## Looking among crystals that contain arsenic for a given shear modulus

The question is which of 11 crystals that contain arsenic has a shear modulus of 95.6 GPa, within 3.0 GPa. We calculate the shear modulus one candidate at a time, with MACE-MPA-0 in MACE. The table below gives the volume per atom of the candidates, as found in earlier calculations.

| candidate | volume per atom (Å³) |
|---|---|
| GaIn2As2P (Cm) | 26.6 |
| Si2AsP3O14 (P1) | 10.1 |
| BaNi2AsP (Cmme) | 19.4 |
| Ba2TaAsO6 (Fm-3m) | 14.7 |
| In4As3P (R3m) | 28.9 |
| ThCo2As2 (P4/nmm) | 16.4 |
| AlSb3As2P2 (Pmm2) | 24.6 |
| BaBiAsO6 (P312) | 16.2 |
| Na2SnBiAsS6 (P3) | 24.7 |
| Al4GaSb2As3 (R3m) | 25.8 |
| Lu2TaAsO8 (Cm) | 12.1 |

Among crystals that contain arsenic, a larger volume per atom has mostly gone with a lower shear modulus in earlier results. We use this to decide which candidate to try. First we calculate Ba2TaAsO6 and obtain 60.7 GPa. The value falls short, so we go to Si2AsP3O14, whose volume per atom of 10.1 Å³ is smaller. We obtain 94.6 GPa. That matches the target of 95.6 GPa, so this crystal is the one sought.